# Screening crystals of space group P3_121 that contain oxygen by static permittivity

Which of 8 crystals of space group P3_121 that contain oxygen has a static permittivity of 5.65, within 0.20? I calculate the static permittivity with PBEsol in VASP, one candidate at a time.

For each candidate, the minimum direct gap is available from earlier calculations:

```
candidate	minimum direct gap (eV)
TiO2	3.473
BPO4	7.190
Ga2O3	1.685
AlPO4	5.737
AlNO4	5.671
Al2O3	3.572
InPO4	3.221
B2O3	6.588
```

Among crystals of space group P3_121 that contain oxygen, those with a larger minimum direct gap have mostly shown a lower static permittivity in earlier results. I relied on this when selecting candidates.

I start with InPO4, whose static permittivity comes out at 9.68.

Since the value is above the target, I choose BPO4, whose minimum direct gap is larger at 7.190 eV. Its result is 5.77.

This is the crystal I was looking for.